Here we search for the biaxial strain in the (0001) plane that gives RuMo (WC type) a volume per atom of 14.90 Å³, to within 0.04 Å³. The calculations are done with PBE, using CP2K 2026.2. To answer this, we work with a short list of settings: -3.6, -2.4, -1.2 and 0 %. No other settings can be used for the runs.

The first run, at -2.4 %, gives 14.38 Å³.

The value so far is too low. We know that stretching a crystal usually gives it more volume, so the next setting should lie on the side this points to. We try -1.2 %, which gives 14.63 Å³.

If we draw a straight line through the last two results, it meets the target at roughly +0.1 %. We take the closest available setting, 0 %, and get 14.88 Å³.

That result lies within the tolerance, and we can stop here. The search took three runs.